The task is to find, among 10 crystals of space group P3m1 that contain hydrogen, a crystal with a formation energy of -0.8355 eV/atom, give or take 0.0300 eV/atom. Calculations with PBE, carried out in VASP 6.6.1, are made for one candidate after another.

The table below lists, for each candidate, the volume per atom obtained in earlier calculations.

| candidate | volume per atom (Å³) |
|---|---|
| AlGaInH9 | 11.649 |
| BaGaSnH | 24.643 |
| CaAlSiH | 17.480 |
| CaGaSnH | 20.721 |
| CaGaSiH | 17.301 |
| Ca2PH | 24.736 |
| SrGaSiH | 19.020 |
| SrGaSnH | 22.587 |
| GaSnPbH | 21.852 |
| CaGaGeH | 17.913 |

In earlier results for crystals of space group P3m1 that contain hydrogen, a larger volume per atom has mostly been accompanied by a lower formation energy. We use this trend to decide which of the candidates to examine. Taking GaSnPbH first, we obtain 0.1838 eV/atom. Being above the target, the result points toward a larger volume per atom, so we calculate Ca2PH (24.736 Å³) and find -0.8275 eV/atom. This is within the tolerance around the target of -0.8355 eV/atom, so the crystal sought has been found.